The goal is a density of 6.98 g/cm³, within 0.01 g/cm³, for ZnCdSn2O6 (R3), and the setting we vary is the biaxial strain in the (10-10) plane. All runs use MACE-MPA-0+D3(BJ) in MACE. The settings open to us are -2.25, -1.5, -0.75 and 0 %, and no runs are possible in between.

The first run, at 0 %, gives 6.86 g/cm³. Our current value is too low. Physics points the way here: stretching a crystal usually lowers its density. Following that, we moved to -1.5 % and obtained 6.98 g/cm³. The result is within the tolerance, which completes the search after two runs.